Here we search among crystals. There are 9 crystals of space group P3 to choose from. We want a minimum optical phonon frequency of 67.5 cm⁻¹ (within 2.0 cm⁻¹). Each calculation uses MACE with MACE-MPA-0 and covers one candidate.

The table below lists the bulk modulus for each candidate. These values come from earlier calculations.

```
candidate     bulk modulus (GPa)
Tl2SnBiAsS6                 23.6
Ta2VN3                     283.1
Hf3Ru3BiAs2                173.2
Ta3Nb2VN6                  259.5
SrLi2MgAsPO8                86.6
Na2SnBiAsS6                 26.7
Ta2WN3                     289.6
Na6S5O                      26.9
Ta2MoN3                    246.3
```

For crystals of space group P3, past results show a trend. When the bulk modulus is higher, the minimum optical phonon frequency is mostly higher as well. We let this guide the search.

1. We begin with SrLi2MgAsPO8. Its calculated minimum optical phonon frequency is 43.6 cm⁻¹.
2. Since the value is too low, a crystal with a higher bulk modulus is chosen next. This is Ta2MoN3, with 246.3 GPa, and it gives 67.3 cm⁻¹.

We have found the crystal we were looking for. The search is over.